PBE calculations in the unnamed plane-wave code are used to find at which biaxial strain in the (110) plane the volume per atom of InAs (zinc blende) equals 30.188 Å³, within 0.050 Å³. The accessible settings are limited to 0, +0.75, +1.5 and +2.25 %, and no intermediate values can be run.

Starting at 0 %, the result is 29.603 Å³.

At this stage the value is too low. Given that stretching a crystal usually gives it more volume, +0.75 % is the setting to try next, and it gives 29.891 Å³.

From a linear estimate through the last two runs, the target lies near +1.52 %. The run at +1.5 %, the closest available, gives 30.201 Å³.

Here the result falls within the tolerance, which concludes the search.